At which biaxial strain in the (001) plane does the density of states near the Fermi level of Si7C (P-43m) reach 0.088 states/eV per atom, within 0.005 states/eV per atom? Calculations with LDA in CP2K answer this. The available settings are limited to -4.5, -3, -1.5 and 0 %.

At 0 %, the first result is 0.047 states/eV per atom. An end-of-range setting was used first. Its value was too low, and only one direction was left open. The next run, at −3 %, gave 0.085 states/eV per atom. The value is close enough to the target, so no further run is needed. The search took two runs.